For Co2NiS4 (spinel), the biaxial strain in the (001) plane is sought at which its volume per atom comes to 14.537 Å³, within 0.006 Å³, by means of CHGNet 0.3.0 calculations performed with the chgnet package. Calculations are available only at -0.75, 0, +0.75 and +1.5 %, so the answer can be given only in terms of these settings.

The search begins at 0 %, where the calculation yields 14.502 Å³. The value obtained so far is too low, and since stretching a crystal usually gives it more volume, the next run was placed at +1.5 %, which gave 14.573 Å³. From a straight line through the last two results, the target should be reached at about +0.74 %, and the run at the nearest available setting, +0.75 %, yields 14.539 Å³. With this value inside the tolerance, the search is complete, having taken three runs in total.